Question: for which strain along [001] under uniaxial stress is the maximum zone-centre phonon frequency without LO shift of ZrSiO4 (I4_1/amd) equal to 1013 cm⁻¹, within 1 cm⁻¹? I settle it with calculations at the PBEsol level in VASP 6.6.1. The settings available to me are -2.25, -1.5, -0.75 and 0 %, and nothing in between.

The first run, at 0 %, gives 999 cm⁻¹. I began with the setting at the end of the range. The value there is too low, so the remaining candidates all lie on one side, and I continue with -0.75 %, which gives 1006 cm⁻¹. A linear estimate from the last two runs puts the target at about -1.50 %. I use the nearest setting, -1.5 %, and obtain 1013 cm⁻¹. I am now within the tolerance of the target and stop after three runs.